The question for ZrPtGe (half-Heusler) is at which biaxial strain in the (001) plane its minimum direct gap reaches 2.16 eV, within 0.05 eV. We are answering it with DD-r2SCANH calculations in VASP 6.6.1. Before these calculations, we relaxed all structures with r2SCAN. Only -4.5, -3, -1.5 and 0 % are open to us as settings for the runs.

Starting from 0 %, we get 2.43 eV.

A value that is too high from the very end of the range narrows things down to one side. Our next run therefore used -3 %, and it returned 2.30 eV.

Since the last step was in the right direction but too short, we pushed on to -4.5 %, which gives 2.05 eV.

Between the neighbouring settings -4.5 % and -3 % lies the target of 2.16 eV, and neither result lands within the tolerance. The nearest is -4.5 % at 2.05 eV. For reference, a straight line through both results hits 2.16 eV at about -3.8 %.